There are 12 crystals that contain germanium to choose from. We want one whose minimum direct gap is 3.4 eV, to within 0.1 eV. The minimum direct gap is calculated for each candidate in turn, with GPAW at the r2SCAN+D3(BJ) level.

The table below shows the volume per atom for each candidate. These values come from earlier calculations.

| candidate | structure | volume per atom (Å³) |
|---|---|---|
| Ge3N4 | P6_3/m | 12.33 |
| GeSn3Se4S4 | P-3m1 | 23.62 |
| GePbP2 | P3m1 | 27.25 |
| GeC | wurtzite | 11.84 |
| GeBiTe3 | R-3 | 33.78 |
| GeSnSe2S2 | C2/m | 23.21 |
| GeSn2Se6 | P-31m | 25.17 |
| ZrGeTe4 | Cmc2_1 | 29.63 |
| GeO2 | Fd-3m | 20.99 |
| GeSnSe3S | Pm | 23.62 |
| CsGeI3 | cubic perovskite | 41.48 |
| GeSn3Se8 | P-3m1 | 25.33 |

Among crystals that contain germanium, a larger volume per atom mostly goes with a smaller minimum direct gap. This comes from earlier results. It helps us pick the next candidate. We start with CsGeI3. The result is 0.5 eV. Below target. The next choice is GeO2, with a smaller volume per atom of 20.99 Å³. Its result is 3.5 eV. This crystal matches the target within the tolerance. The search is done.